At which pressure does the minimum optical phonon frequency of SiO2 (I-42d) reach 204 cm⁻¹, within 4 cm⁻¹? Calculations with PBE in VASP are used to find out. For this, the options are 0, 2.5, 5 and 7.5 GPa, with nothing outside that list.

Run one is at 0 GPa and comes out at 124 cm⁻¹. Run one used an extreme setting, and its value was too low. That leaves settings on one side only, and 5 GPa comes next, giving 189 cm⁻¹. The last step went the right way but not far enough, so the next run goes further, to 7.5 GPa. It gives 205 cm⁻¹. This is close enough to 204 cm⁻¹, and the search ends.